At which biaxial strain in the (0001) plane does the mean nearest-neighbour distance of SiGe2Pb (P3m1) come to 2.504 Å, within 0.001 Å? We answer this with PET-OMAD-S calculations in UPET. Calculations are only available at the following settings: 0, +1, +2 and +3 %.

At +2 %, the first run gives 2.522 Å. With the value too high at this point, the physics helps: stretching a crystal usually moves its atoms apart. Following that, the next setting is 0 %, which gave 2.504 Å. With that, the result is within the tolerance and the search is done.